Searching crystals of two elements for a target minimum direct gap

r2SCANh calculations in VASP, one candidate at a time, are used to find which of 17 crystals of two elements has a minimum direct gap of 1.5 eV to within 0.2 eV. The crystal structures had been relaxed with PBEsol before these calculations.

Known mean atomic mass of each candidate:

| candidate | structure | mean atomic mass (u) |
|---|---|---|
| GeO2 | Fd-3m | 35 |
| SnC | zinc blende | 65 |
| SrS | rock salt | 60 |
| GaN | wurtzite | 42 |
| MgTe | zinc blende | 76 |
| HfO2 | P3_221 | 70 |
| AlSb | zinc blende | 74 |
| ZnSe | wurtzite | 72 |
| TiO2 | P3_221 | 27 |
| MgTe | wurtzite | 76 |
| SiO2 | Fd-3m | 20 |
| BeSe | zinc blende | 44 |
| BN | wurtzite | 12 |
| CdSe | zinc blende | 96 |
| GaSb | zinc blende | 96 |
| InSb | zinc blende | 118 |
| CdS | rock salt | 72 |

In earlier results for crystals of two elements, mean atomic mass and minimum direct gap mostly move in opposite directions: a higher mean atomic mass goes with a smaller minimum direct gap. The next candidate is chosen on that basis. Run 1, HfO2: 5.9 eV. To bring the value down, InSb is chosen for its higher mean atomic mass (118 u). Result: 0.6 eV. To bring the value up, CdSe is chosen for its lower mean atomic mass (96 u). Result: 1.6 eV. This crystal matches the target within the tolerance, which ends the search after three runs.